# Matching a target minimum direct gap within crystals that contain oxygen

Goal: one of 9 crystals that contain oxygen with a minimum direct gap of 2.9 eV, within 0.2 eV. Candidates are calculated singly with r2SCAN+D3(BJ) in VASP. The mean atomic mass of all candidates is known beforehand. It is given in the following table.

```
candidate,mean atomic mass (u)
MgSn5O6 (Cm),59
MgO (rock salt),20
VO4 (C2/c),23
AuHO (Aem2),71
AlPO4 (I-42m),20
MgZnO2 (R-3m),30
Ba2PbO4 (Pbam),78
Si2H2O3 (R-3),15
Ca4Bi2O (I4/mmm),85
```

Earlier results for crystals that contain oxygen show that those with a higher mean atomic mass mostly have a smaller value of minimum direct gap. I use this to choose the next candidate.

My first run is for MgO, and the result is 5.9 eV. The result is above the target. Next is MgSn5O6, with a higher mean atomic mass of 59 u, which gives 1.5 eV. That is too low, so I take a crystal with a lower mean atomic mass next: MgZnO2, whose mean atomic mass is 30 u. It gives 3.8 eV. No untried candidate has a mean atomic mass in the window from 30 u to 59 u, which is where the results and the search rule point. I therefore end the search after three runs. The nearest value came from MgZnO2: 3.8 eV.